The task is to find the biaxial strain in the (100) plane that gives ZrHfAs4 (Pmn2_1) a mean nearest-neighbour distance of 2.7090 Å within 0.0030 Å. Each run is a MACE-MPA-0 calculation in MACE. Runs are restricted to the following settings: -3, -1.5, 0, +1.5 and +3 %.

The first run is at 0 % and gives 2.7274 Å. So far the value is too high. The next setting follows from the fact that stretching a crystal usually moves its atoms apart, which points to -1.5 %. Its result is 2.7099 Å. That result is within the tolerance of the target, which ends the search.